To find which of 9 crystals of four elements reaches a minimum direct gap of 6.8 eV within 0.2 eV, candidates are calculated in turn with QSGW in VASP. The geometries of the crystals come from an earlier relaxation with HSE06.

The following table lists the candidates together with their known mean atomic mass.

| candidate | structure | mean atomic mass (u) |
|---|---|---|
| KMg4As2P | P4/mmm | 40 |
| SrZrAl2O6 | R32 | 33 |
| BaZrAl2O6 | R32 | 38 |
| Ba2TiSnO6 | Fm-3m | 54 |
| GaInAsP | Pmm2 | 73 |
| ZrAl2PbO6 | R32 | 45 |
| CaZrAl2O6 | R32 | 28 |
| Ba2HfTiO6 | P4/mmm | 60 |
| Ba2BiSbO6 | R-3 | 70 |

The search is guided by a trend seen in earlier results for crystals of four elements, where a higher mean atomic mass mostly comes with a smaller minimum direct gap.

1. The first calculation, for SrZrAl2O6, yields a minimum direct gap of 6.4 eV.
2. The result lies below the target, so the next choice is CaZrAl2O6, with a lower mean atomic mass of 28 u. This gives 6.8 eV.

That value is close enough to the target of 6.8 eV, so this crystal is the one sought.